Calculations with PET-OMAD-S in UPET 0.3.1 are used to find the biaxial strain in the (001) plane at which ZrPt3Si3Ge (Pm) has a volume per atom of 15.72 Å³. A deviation of up to 0.02 Å³ is accepted. A run can be set up at -2, -1, 0, +1 and +2 %, but not at any other setting.

The search starts at +2 %. The result is 15.95 Å³.

The current result is too high, and stretching a crystal usually gives it more volume. The search therefore continues with 0 %, which gives 15.73 Å³. This result is close enough to the target, so no further run is needed.